### Finding the share of Ga replaced by Al that sets the density of GaN (wurtzite)

At what share of Ga replaced by Al does the density of GaN (wurtzite) reach 5.607 g/cm³, to within 0.100 g/cm³? We answer this with calculations using MACE-MPA-0 in MACE 0.3.16. Only the settings 0, 12.5, 50, 75 and 100 % can be computed. Intermediate values are not available.

At 0 % the calculation gives 5.954 g/cm³. The opening run, at an extreme setting, gave too high a value. That leaves settings on a single side. Next is 50 %, with a result of 4.630 g/cm³.

The straight line through the last pair of points crosses the target at about 13 %, so the next run is at 12.5 %, the nearest setting. It yields 5.630 g/cm³. That result is close enough to the target of 5.607 g/cm³, and the search ends after three runs.

Below, the runs just described are set out in the order in which they were carried out.

| share replaced (%) | density (g/cm³) |
|---|---|
| 0 | 5.954 |
| 50 | 4.630 |
| 12.5 | 5.630 |